## PbBiSbTe4 (I-4m2): setting the lattice parameter c by changing the pressure

At which pressure does the lattice parameter c of PbBiSbTe4 (I-4m2) reach 12.1371 Å, within 0.0200 Å? Calculations with PBEsol in GPAW 26.7.0 answer this. Only the values 0, 1, 2, 3 and 4 GPa can be sampled in the calculations.

The search begins at 2 GPa, which gives 12.2459 Å.

The last value was too high. It is known that pressure usually shortens the lattice parameters. This points to 4 GPa as the next setting. The run gave 12.0511 Å.

The last two runs, joined by a straight line, point to about 3.1 GPa. At 3 GPa, the nearest available setting, the result is 12.1435 Å.

This result lies close enough to the target of 12.1371 Å. The search stops after three runs.